We seek the biaxial strain in the (0001) plane at which ZnBeO2 (P3m1) attains a maximum zone-centre phonon frequency without LO shift of 816.57 cm⁻¹ to within 0.50 cm⁻¹, determining it through PBE calculations in VASP 6.6.1. Because runs can be performed only at -1.5, -0.75, 0, +0.75 and +1.5 %, the discussion that follows is confined to these settings.

The opening run is made at 0 % and returns 820.87 cm⁻¹. The result exceeds the target, but one run alone does not reveal which way to move, so a further calculation at +0.75 % follows and gives 818.70 cm⁻¹. On a linear estimate the target lies at about +1.49 %, and at +1.5 %, the nearest setting available, one obtains 816.75 cm⁻¹. This value is within the tolerance of the target, so no further runs were needed, and the search was complete after three runs.